Search over shear strain between [110] and [001] for a target maximum zone-centre phonon frequency without LO shift in SrTiO3 (cubic perovskite)

For SrTiO3 (cubic perovskite), runs with PBEsol in the unnamed code search for the shear strain between [110] and [001] that brings the maximum zone-centre phonon frequency without LO shift to 548 cm⁻¹, within 1 cm⁻¹. Runs are possible only at 0, +1.12, +2.25 and +3.38 %.

First run: 0 %, giving 534 cm⁻¹. A first run at the outermost setting fell short, giving a value that was too low. Settings on the opposite side are all that remain. At +2.25 %, the result is 543 cm⁻¹. Following a straight line through the last two runs leads to about +3.5 %. At +3.38 %, nearest to that, the result is 548 cm⁻¹. The target of 548 cm⁻¹ is met within the tolerance, and the search is complete after three runs.

All runs described above are listed below in the order in which they were made.

| strain (%) | max. phonon at Γ, no LO shift (cm⁻¹) |
|---|---|
| 0 | 534 |
| 2.25 | 543 |
| 3.38 | 548 |